**Finding the share of N replaced by P that gives BN (Fmm2) a chosen mean nearest-neighbour distance**

The aim here is to find the share of N replaced by P at which the mean nearest-neighbour distance of BN (Fmm2) reaches 1.5690 Å, to within 0.0200 Å. This was done with calculations using rev-vdW-DF2 in VASP. It should be said that runs could only be carried out at 0, 25, 50, 75 and 100 %, and no intermediate settings were considered.

I started at 0 %, which gives 1.4491 Å. The first run used the setting at one end of the available range, and the value it gave was too low. This meant that only the settings on one side of it were left to try, so the next run used 25 %, which gave 1.5084 Å.

A linear estimate based on the last two runs gives about 51 %. The nearest available setting is 50 %, and there the result is 1.5602 Å. This is within the tolerance, so the search ended here.